This search looks among 11 crystals of space group P-6m2 for a shear modulus of 117.9 GPa, within 6.0 GPa, calculating one candidate at a time with PET-MAD-S 1.6 in UPET. For the candidates, earlier calculations provide the mean nearest-neighbour distance listed here.

```
candidate  mean nearest-neighbour distance (Å)
ScV2IN2                                  2.146
K2ZnCdSb2                                3.048
YZrHf2                                   3.183
Nb4VC2N3                                 2.199
Ti4AlSiN2                                2.246
Mo2SiP                                   2.457
W4MoN5                                   2.173
Ti4AlInC2                                2.321
Al3Cd                                    2.843
Nb2SeS                                   2.554
Zn2In3Ag3                                2.836
```

Among crystals of space group P-6m2, a larger mean nearest-neighbour distance has mostly gone with a lower shear modulus in earlier results. The search uses this as a guide.

Starting with Ti4AlInC2, the shear modulus comes out as 104.0 GPa. Since the result is too low, Ti4AlSiN2 is chosen for its smaller mean nearest-neighbour distance (2.246 Å). It gives 115.0 GPa. That value lies within the tolerance, and the search among crystals ends here after two runs.